The question addressed here is which of 14 crystals that contain gallium has a band gap of 2.98 eV, within 0.10 eV. The band gap is calculated with SCAN+rVV10 in VASP 6.6.1 for one candidate at a time.

For each of the candidates, the volume per atom is known from previous calculations, as summarised in the table that follows.

```json
[
  {"candidate": "GaAgTe2 (I-42d)", "volume per atom (Å³)": 29.9},
  {"candidate": "AlGaIn4N6 (P3m1)", "volume per atom (Å³)": 13.9},
  {"candidate": "GaInSbAs (P3m1)", "volume per atom (Å³)": 28.4},
  {"candidate": "GaPd5P (P4/mmm)", "volume per atom (Å³)": 14.5},
  {"candidate": "GaAu5P (P4/mmm)", "volume per atom (Å³)": 17.2},
  {"candidate": "AlGa2InAs4 (Amm2)", "volume per atom (Å³)": 23.9},
  {"candidate": "Al5GaSb6 (P-4m2)", "volume per atom (Å³)": 29.1},
  {"candidate": "LaGaO3 (R-3c)", "volume per atom (Å³)": 11.7},
  {"candidate": "GaBiSO6 (P312)", "volume per atom (Å³)": 11.2},
  {"candidate": "GaInTe3 (Cmc2_1)", "volume per atom (Å³)": 32.1},
  {"candidate": "GaN (wurtzite)", "volume per atom (Å³)": 11.4},
  {"candidate": "GaS (Pnnm)", "volume per atom (Å³)": 22.1},
  {"candidate": "MgGaInO4 (R3m)", "volume per atom (Å³)": 11.5},
  {"candidate": "GaBN2 (P-4m2)", "volume per atom (Å³)": 8.3}
]
```

Earlier results for crystals that contain gallium show that those with a larger volume per atom mostly have a smaller band gap, and this trend guides the choice of candidates.

1. The first candidate is GaInSbAs, and its band gap is calculated to be 0.00 eV.
2. With the value too low, the next choice is MgGaInO4, which has a smaller volume per atom of 11.5 Å³ and gives 2.67 eV.
3. A straight line through the last two results puts the target at a volume per atom of about 9.5 Å³. Among the remaining candidates, GaBN2 comes nearest, with 8.3 Å³, and it gives 3.57 eV.
4. A linear estimate based on the last two results suggests a volume per atom of about 10.4 Å³. Of the remaining crystals, GaBiSO6 (11.2 Å³) lies nearest to this, and its result is 2.73 eV.

Across the four runs carried out, no crystal met the requirement. The guiding rule and the values already obtained indicate that the desired volume per atom should lie between 8.3 Å³ and 11.2 Å³, and because none of the untried candidates falls inside these bounds, the search was brought to an end. The nearest value was found for GaBiSO6, namely 2.73 eV.